The question is at which biaxial strain in the (010) plane the volume per atom of ZrHfCN (Cm) equals 12.8 Å³, to within 0.1 Å³. It is answered by CHGNet 0.3.0 calculations carried out in the chgnet package. Runs are available only at the following settings: 0, +1, +2 and +3 %.

The initial calculation at 0 % yields 12.4 Å³. Because stretching a crystal usually gives it more volume, and the value obtained so far is too low, the search moves to +1 %. This run gives 12.5 Å³. Direction correct, step insufficient. Next run at +3 %: 12.8 Å³. This meets the target within the tolerance, which concludes the search.

The table records each run in the sequence in which it was performed.

```
strain (%)	volume per atom (Å³)
0	12.4
1	12.5
3	12.8
```